At which biaxial strain in the (010) plane does the band gap of CrAgO2 (C2/m) come to 0.78 eV? The answer is found by calculations with PBEsol in Quantum ESPRESSO. A deviation of up to 0.01 eV is accepted. Only the settings -1.5, -0.75, 0, +0.75 and +1.5 % are available for runs.

The starting setting is 0 %. The calculated value there is 0.70 eV. The result lies below the target. The direction of change is not yet known. The next run, at +0.75 %, gives 0.63 eV. The linear estimate through the two latest points is -0.86 %. Rounded to an available setting, this is -0.75 %. The calculation there gives 0.78 eV. The result is close enough to the target. The search finishes after three runs.